Using PET-OMAD-S in UPET, I compute the basal-plane thermal expansion coefficient at 300 K of one candidate after another among 11 crystals of three elements until one is at 5.1 ×10⁻⁶/K to within 1.0 ×10⁻⁶/K.

From earlier calculations I already have the Debye temperature of each candidate:

| candidate | structure | elastic Debye temperature (K) |
|---|---|---|
| NaZnAs | P4/nmm | 273 |
| KZnSb | P4/nmm | 194 |
| LiYSe2 | R-3m | 281 |
| KZnSb | P6_3/mmc | 230 |
| LaScO3 | P-6m2 | 381 |
| InTlS2 | R-3m | 220 |
| InBN2 | P-4m2 | 662 |
| TaNb2N3 | R32 | 639 |
| AlInF6 | R-3 | 410 |
| InTlTe2 | I4/mcm | 137 |
| Al4AsP3 | P3m1 | 456 |

Previous results for crystals of three elements link a higher Debye temperature with a smaller basal-plane thermal expansion coefficient at 300 K in most cases, and I choose the next candidate with that in mind.

Starting with InTlTe2, I get a basal-plane thermal expansion coefficient at 300 K of 32.8 ×10⁻⁶/K.

That is too high, so next is a crystal with a higher Debye temperature: TaNb2N3, at 639 K. It gives 5.8 ×10⁻⁶/K.

This is within tolerance, so the search ends here after two runs.